Tuning the band gap of WSnO4 (Pnna) by biaxial strain in the (010) plane

We look for the biaxial strain in the (010) plane that brings the band gap of WSnO4 (Pnna) to 0.953 eV, within 0.050 eV, calculating each setting with PBEsol in VASP. The settings available for the runs are -2.4, -1.2, 0, +1.2 and +2.4 %, and no others.

The first run, at +2.4 %, gives 1.341 eV. The value from the first run, made at the extreme setting, is too high. With only one direction left, we take 0 % next. The result is 0.857 eV. Between 0 % and +2.4 % the value crosses the target, so we place the next run at +1.2 %. The result is 1.117 eV. Neither 0 % nor +1.2 % gives a result within the tolerance, although the target of 0.953 eV lies between them and they are neighbours. The better of the two is 0 % with 0.857 eV. A straight line through both results crosses the target near +0.4 %.